For Ir3WO8 (R-3), the biaxial strain in the (0001) plane is sought at which the volume per atom comes to 9.728 Å³ (within 0.010 Å³). Calculations with PET-OMAD-S in UPET were used for this. Apart from -1.2, 0, +1.2 and +2.4 %, no settings are accessible to the runs.

A first calculation was made at +2.4 %, giving 9.883 Å³.

The value so far is too high. Since stretching a crystal usually gives it more volume, the next run uses +1.2 %, which gives 9.814 Å³.

The linear estimate based on the last two points is about −0.3 %. Since 0 % is the nearest setting that can be used, it was run next and yields 9.731 Å³.

With this, the tolerance is satisfied and the search was stopped.